At which biaxial strain in the (001) plane does the volume per atom of CsPH2O4 (P2_1) come to 14.185 Å³, within 0.020 Å³? I answered this with calculations using PBEsol in VASP 6.6.1. Only -2.4, -1.6, -0.8 and 0 % can be used as settings.

Starting at −2.4 %, I obtain 14.089 Å³. I found the value to be too low. As stretching a crystal usually gives it more volume, the next setting to try was −1.6 %, and it gave 14.181 Å³. That is close enough to the target of 14.185 Å³, and no further runs were needed.